Which of 9 crystals of two elements has a density of 4.45 g/cm³, within 0.30 g/cm³? Candidates are calculated one by one with PET-OMat-S in UPET. Known mean atomic mass for each candidate:

```
candidate           mean atomic mass (u)
SiGe (P2/c)                        50.36
MgTe (rock salt)                   75.95
TiRh (CsCl type)                   75.39
LaMg3 (Fm-3m)                      52.96
SiC (Pmma)                         20.05
Cu3Pd (Cu3Au type)                 74.26
NiF2 (rutile)                      32.23
AlCu (R-3m)                        45.26
NbRu3 (Cu3Au type)                 99.03
```

Earlier results for crystals of two elements show that a higher mean atomic mass mostly comes with a higher density. This guides the choice of candidate.

Run 1, Cu3Pd: 9.66 g/cm³. This is too high, so a crystal with a lower mean atomic mass comes next: NiF2, whose mean atomic mass is 32.23 u. It gives 4.65 g/cm³. Match found after two runs: this is the crystal that was sought.